At which pressure does the lattice parameter a of NbMoSeS3 (P3m1) reach 3.1988 Å, within 0.0030 Å? This was determined by PBE+D3(BJ) calculations in VASP 6.6.1. Only the following settings can be computed: 0, 1.5, 3, 4.5 and 6 GPa.

Starting at 3 GPa, the calculation returns 3.2259 Å.

So far the value is too high. It is known that pressure usually shortens the lattice parameters. The search therefore continues with 4.5 GPa, and the result is 3.2115 Å.

The last two runs, joined by a straight line, point to approximately 5.8 GPa. At 6 GPa, the closest available setting, the value is 3.1978 Å.

The tolerance is satisfied with this run, which concludes the search after three runs.

The complete set of runs, in the order in which they were made, is given in the following table.

| pressure (GPa) | a (Å) |
|---|---|
| 3 | 3.2259 |
| 4.5 | 3.2115 |
| 6 | 3.1978 |